Identifying a crystal with a specified minimum optical phonon frequency among crystals that contain copper

Which of 12 crystals that contain copper has a minimum optical phonon frequency of 66.09 cm⁻¹, within 2.00 cm⁻¹? Candidates are calculated one at a time with PET-OMat-S in UPET 0.3.1.

From earlier calculations, the bulk modulus of each candidate is known. The values are given in the following table.

| candidate | bulk modulus (GPa) |
|---|---|
| Co2CuAg3Sn2 (Amm2) | 89.27 |
| Co3Cu (P4/mmm) | 170.54 |
| In4CuAu (P4/mmm) | 53.31 |
| VCuGe2O6 (R3) | 174.82 |
| NiCu6 (C2/m) | 152.53 |
| CuAg2HgAs2S6 (P1) | 32.30 |
| CoNiCu (C2/m) | 175.00 |
| MgTiCu2O4 (P-6m2) | 135.01 |
| La2CdCu (P4/mmm) | 45.70 |
| V2Cu3Ir3 (P-4m2) | 217.33 |
| Al4Ni3Cu2Ir (P3m1) | 140.88 |
| CuPd2Sn (P3m1) | 104.02 |

Earlier results for crystals that contain copper show that those with a higher bulk modulus mostly have a higher minimum optical phonon frequency. This was used to guide the choice. Starting with CoNiCu, the calculated minimum optical phonon frequency is 105.90 cm⁻¹. Since the value is too high, the next candidate should have a lower bulk modulus. Co2CuAg3Sn2 (89.27 GPa) is chosen and gives 56.02 cm⁻¹. A straight line through the last two results puts the target at a bulk modulus of about 106.58 GPa. Of the crystals left, CuPd2Sn comes nearest, at 104.02 GPa, and gives 65.22 cm⁻¹. This crystal is therefore the one that was looked for.